Calculations with GLLB-SC in GPAW are used to find the biaxial strain in the (0001) plane at which AlGa3O6 (R3) attains a minimum direct gap of 5.90 eV, to within 0.04 eV. A relaxation with r2SCAN preceded these calculations and supplied the crystal structures. Runs can be carried out at 0, +1, +2 and +3 %, and at no other setting.

The search begins at +3 %, where the result is 5.04 eV. The value from the first run, made at the end of the available range, is too low. The search accordingly moves to the settings that remain on one side, beginning with +1 %, which gives 5.64 eV. A straight line through the last two runs reaches the target at about +0.1 %. The nearest available setting is 0 %, which gives 5.91 eV. The result therefore matches the target of 5.90 eV within the tolerance, and no further runs are needed.